**Biaxial strain in the (001) plane needed to reach a target density for ZrHfNbN3 (Imm2)**

For ZrHfNbN3 (Imm2), runs with rev-vdW-DF2 in CP2K 2026.2 search for the biaxial strain in the (001) plane that brings the density to 9.649 g/cm³, within 0.010 g/cm³. Sampling is restricted to -0.8, 0, +0.8 and +1.6 %, with nothing in between.

Starting at 0 % yields 9.827 g/cm³. So far the result is too high. Because stretching a crystal usually lowers its density, the search turns to +0.8 %. The run there gives 9.740 g/cm³.

Following a straight line through the last two runs leads to about +1.64 %. At +1.6 %, nearest to that, the result is 9.649 g/cm³. The target of 9.649 g/cm³ is met within the tolerance, and the search is complete after three runs.